## Selecting one of the crystals that contain copper by its phonon-limited resistivity at 300 K

The task is to find, among 10 crystals that contain copper, one with a phonon-limited resistivity at 300 K of 23 μΩ cm ± 1 μΩ cm. Candidates are calculated one by one with r2SCAN in the unnamed plane-wave code.

The table below gives the Drude plasma energy of each candidate, taken from earlier calculations.

| candidate | Drude plasma energy (eV) |
|---|---|
| Cu2Ag (I4/mmm) | 8.7 |
| BaAl3Cu (I4mm) | 5.0 |
| AlCu2 (Cmcm) | 7.8 |
| Cu4PdSn (F-43m) | 6.1 |
| CuPt (WC type) | 7.1 |
| InCuAg (half-Heusler) | 8.8 |
| In2Cu2Au (P3m1) | 6.9 |
| Al3NiCuRu (P4mm) | 5.3 |
| CuRu3 (P-6m2) | 6.7 |
| Cu2Ru (Immm) | 6.5 |

Among crystals that contain copper, those with a higher Drude plasma energy mostly have a lower phonon-limited resistivity at 300 K. Earlier results show this. The search uses it.

Cu4PdSn goes first and gives 20 μΩ cm. This is below the target. A candidate with a lower Drude plasma energy is needed, and Al3NiCuRu (5.3 eV) is chosen. It gives 13 μΩ cm. The result for Al3NiCuRu moved away from the target, against the rule of thumb. So the Drude plasma energy is not all that counts. The search goes on. Since the value is too low, we look for a lower Drude plasma energy. BaAl3Cu, at 5.0 eV, gives 23 μΩ cm. This crystal matches the target. The search ends after three runs.